**Selecting from crystals that contain oxygen by band gap**

The task is to find, among 10 crystals that contain oxygen, a crystal whose band gap is 6.55 eV, to within 0.30 eV. Each candidate is calculated in turn with r2SCAN in the unnamed code. For each candidate we already know the mean atomic mass, as the following table shows.

\begin{tabular}{lrr}
\hline
candidate & structure & mean atomic mass (u) \\
\hline
Sn2O & rutile & 84.5 \\
Ca3WO6 & P2\_1/c & 40.0 \\
SiO2 & Ama2 & 20.0 \\
MgO & P3m1 & 20.2 \\
TiO2 & Pbca & 26.6 \\
WO & NiAs type & 99.9 \\
PbO2 & I-42d & 79.7 \\
TiO2 & I4/m & 26.6 \\
CaMoO4 & I4\_1/a & 33.3 \\
SiO2 & Cmc2\_1 & 20.0 \\
\hline
\end{tabular}

In earlier results for crystals that contain oxygen, the mean atomic mass and the band gap have mostly moved in opposite directions, so that a higher mean atomic mass usually means a smaller band gap. We follow this pattern when choosing the next candidate. Our first choice is MgO, and its band gap turns out to be 4.28 eV. That is too low, so the next candidate should have a lower mean atomic mass: SiO2 (Ama2), at 20.0 u. It gives 6.42 eV. This crystal therefore meets the target, and the search stops after two runs.